We look for a crystal with a band gap of 0.53 eV, within 0.10 eV, among 11 crystals of three elements, calculating one candidate after another with HSEsol in VASP. Before any of these values were calculated, the structures were relaxed using PBE.

For every candidate, the mean atomic mass is known in advance:

| candidate | structure | mean atomic mass (u) |
|---|---|---|
| ZnGeP2 | I-42d | 49.99 |
| HgCdTe2 | P6_3mc | 142.05 |
| Cu2IF | Pmc2_1 | 68.25 |
| CdIr3N | Pm-3m | 140.62 |
| TiWO5 | Cc | 44.53 |
| TaPbS2 | P6_3/mmc | 113.07 |
| TiGeO3 | Amm2 | 33.70 |
| Zn3Se2S | P6_3mc | 64.36 |
| InCuTe2 | P-4m2 | 108.39 |
| TiTl2F6 | P-3m1 | 63.40 |
| SnPbSe2 | R-3m | 120.96 |

The choice is guided by what earlier results show for crystals of three elements: those with a higher mean atomic mass mostly have a smaller band gap. The search opens with TiWO5, and the result is 3.30 eV. The last result is too high. Going to a higher mean atomic mass means InCuTe2, with 108.39 u, and its result is 0.57 eV. That settles it: this is the crystal that meets the target of 0.53 eV.